### Transverse speed of sound among crystals of two elements

Among 14 crystals of two elements, one is sought whose transverse speed of sound equals 2.318 km/s, to within 0.060 km/s. Candidates are calculated one after another with PBE, using VASP.

Previous calculations have established the mean nearest-neighbour distance of each candidate, and these values are summarized in the table.

\begin{tabular}{lrr}
\hline
candidate & structure & mean nearest-neighbour distance (Å) \\
\hline
Si3Ge5 & P-43m & 2.434 \\
VB2 & P6/mmm & 1.920 \\
Li3In & Fm-3m & 2.885 \\
Ga2Co & P4/mmm & 2.505 \\
GeS & R3m & 2.554 \\
CaCl2 & Pnnm & 2.761 \\
Hf6C5 & C2/m & 2.247 \\
AgMo3 & Cmmm & 2.715 \\
NbW3 & Fm-3m & 2.779 \\
YZr3 & Cu3Au type & 3.277 \\
CdO & rock salt & 2.391 \\
CuMo & P4/mmm & 2.592 \\
Zn3Au & Cu3Au type & 2.801 \\
Mg7Nb & Fm-3m & 3.107 \\
\hline
\end{tabular}

Prior results for crystals of two elements suggest that the transverse speed of sound is mostly lower where the mean nearest-neighbour distance is larger, and the search makes use of this relation.

The first candidate is Hf6C5, and its transverse speed of sound comes out at 3.567 km/s. Because this value is above the target, the next calculation concerns GeS, whose mean nearest-neighbour distance is larger, at 2.554 Å. It returns 2.521 km/s. The last two results, taken along a straight line, suggest a mean nearest-neighbour distance near 2.614 Å. Among those not yet calculated, CuMo comes closest at 2.592 Å. Its result is 2.357 km/s. This crystal is therefore the one sought, and the search concludes.